For MnFe3Ni12 (P4/mmm), we looked for the biaxial strain in the (001) plane at which the maximum atomic spin moment was 3.228 μB, give or take 0.005 μB. We ran PBEsol in VASP 6.6.1 at one setting after another. We could only run calculations at -1.6, -0.8, 0, +0.8 and +1.6 %, so we limited the search to these settings.

We began with a run at +1.6 %, which gave 3.271 μB. We had started at one end of the range, and the result there was already too high. Because no setting lay further out on that side, the search could only continue in the other direction. The next run used +0.8 % and returned 3.251 μB. The last two runs defined a straight line, which met the target at about −0.12 %. We chose 0 % as the nearest setting, and it gave 3.229 μB. The value lay within the tolerance, and the search was complete after three runs.

The table below lists all the runs described above, in the order in which they were made.

```
strain (%)  max. spin moment of an atom (μB)
1.6                                    3.271
0.8                                    3.251
0                                      3.229
```